It was to be determined which of 13 crystals of space group Pm-3m has a density of 8.76 g/cm³ within 0.30 g/cm³. Candidates were calculated one after the other using the unnamed code at the r2SCAN level.

The table below gives the previously known mean atomic mass of each candidate.

<table>
<tr><th>candidate</th><th>mean atomic mass (u)</th></tr>
<tr><td>Lu</td><td>175.0</td></tr>
<tr><td>CaPb3S4</td><td>98.7</td></tr>
<tr><td>Mn3SbN</td><td>60.1</td></tr>
<tr><td>Pb</td><td>207.2</td></tr>
<tr><td>ScPt3Sb</td><td>150.4</td></tr>
<tr><td>Se</td><td>79.0</td></tr>
<tr><td>Ag</td><td>107.9</td></tr>
<tr><td>Sr3BiN</td><td>97.2</td></tr>
<tr><td>K3OF</td><td>30.5</td></tr>
<tr><td>Sr3SbN</td><td>79.7</td></tr>
<tr><td>V</td><td>50.9</td></tr>
<tr><td>Cs4Zn</td><td>119.4</td></tr>
<tr><td>Bi</td><td>209.0</td></tr>
</table>

The selection is guided by earlier results for crystals of space group Pm-3m, in which a higher mean atomic mass mostly went with a higher density.

For ScPt3Sb, calculated first, the result was 10.81 g/cm³. Since the last result was too high, a candidate with a lower mean atomic mass was taken. For Ag (107.9 u), 8.95 g/cm³ was obtained. The target of 8.76 g/cm³ is thus met within the tolerance, and the search is concluded after two runs.